Finding the biaxial strain in the (11-20) plane that gives Sr3ZrTi2O9 (P-3m1) the volume per atom we want

The question here is at which biaxial strain in the (11-20) plane the volume per atom of Sr3ZrTi2O9 (P-3m1) reaches 12.26 Å³, within 0.02 Å³. We'll answer it with PET-OMAD-S calculations in UPET. We can only run it at -1.5, -0.75, 0, +0.75 and +1.5 %, so those are the settings to pick from.

First try: 0 %, which gives 12.50 Å³. So far the result is too high. The physics helps here: stretching a crystal usually gives it more volume. Following that, we pick −1.5 %, which comes out at 12.25 Å³. That's within the tolerance of the target, so we can stop here. To hit 12.26 Å³ exactly, interpolation between the runs suggests about −1.440 %.